### Screening of crystals that contain gold for a target density of states near the Fermi level

The objective was a density of states near the Fermi level of 0.486 states/eV per atom, within 0.010 states/eV per atom, from one of 11 crystals that contain gold. Candidates were calculated one after another in VASP 6.6.1 with r2SCAN+rVV10. For all candidates, the mean atomic mass was available beforehand, as listed below.

```
candidate          mean atomic mass (u)
Zn2AgAu (Heusler)                108.90
LaAl3Au (I4mm)                    83.37
HfAu2 (I4/mmm)                   190.81
AlAuTe2 (P-3m1)                  119.79
Cd2AgAu (Heusler)                132.41
In3Au4Sn (Pmm2)                  156.38
TlAuO2 (R-3m)                    108.34
Ni2AuSn (Heusler)                108.27
LiAuSn (P6_3/mmc)                107.54
Li2AuPd (Heusler)                 79.32
InNiAu2 (P4/mmm)                 141.86
```

The candidates were ordered using a trend found in earlier results for crystals that contain gold: those with a higher mean atomic mass mostly had a higher density of states near the Fermi level. The first candidate was Cd2AgAu, with a density of states near the Fermi level of 0.239 states/eV per atom. The value was below the target. HfAu2 followed, with a higher mean atomic mass of 190.81 u, and yielded 0.478 states/eV per atom. The result met the target of 0.486 states/eV per atom within the tolerance, so this was the crystal being sought.